# A crystal with the wanted band gap among crystals that contain nitrogen

We look for a crystal among 11 crystals that contain nitrogen with a band gap of 4.73 eV, to within 0.20 eV. Each run covers one candidate, with r2SCAN+D4 in VASP. The crystal structures were relaxed beforehand with PBEsol. The mean atomic mass of each candidate is already known:

```
candidate	structure	mean atomic mass (u)
CaN2	I4/mmm	23
Sr2CN2Cl2	C2/m	41
Al3GaInB3N8	Pm	26
In2SbN	P-4m2	91
Al5InN6	P3m1	28
Al5GaN6	P3m1	24
Si3N4	I-43d	20
Bi2I2NCl	P-4m2	120
SrCaBrN	P2/m	55
AlGaAsN	P3m1	46
BNO4	I-4	15
```

The choice is guided by earlier results for crystals that contain nitrogen: there, a higher mean atomic mass mostly means a smaller band gap.

We start with Al5InN6. Its band gap comes out as 1.87 eV.

Below target. The next candidate, Si3N4, has a lower mean atomic mass of 20 u and gives 4.72 eV.

With the target, 4.73 eV, met, this is the crystal sought. The search ends after two runs.